Target: a volume per atom of 13.8 Å³, within 0.8 Å³. Candidates: 12 crystals that contain scandium. Method: PBE in VASP 6.6.1, one calculation at a time. Known beforehand: the mean atomic mass of every candidate.

```
candidate            mean atomic mass (u)
Sc2AgSn (F-43m)                     79.12
Sc5Co2C7 (Cmmm)                     30.48
MgScTe2I (I-4m2)                    90.27
Sc2Co3As4 (I4/mmm)                  62.93
La2ScInO6 (P4/mmm)                  53.36
ScFe12B6 (R-3m)                     41.05
ScVSi2 (Pmn2_1)                     38.02
LaScO3 (P6_3/mmc)                   46.37
ScAlInN3 (Cm)                       38.13
Sc3AlN4 (Pm)                        27.23
Ba4ScNbSe8 (C2/m)                   94.21
ScFe4Si2 (P4_2/mnm)                 46.36
```

For crystals that contain scandium, a higher mean atomic mass mostly goes with a larger volume per atom. We use this to pick the next candidate. The first candidate is Sc2Co3As4. Its volume per atom comes out at 15.5 Å³. The last result is too high. So a crystal with a lower mean atomic mass is next: La2ScInO6, with 53.36 u. It gives 14.0 Å³. The result is within the tolerance. The search ends with this crystal.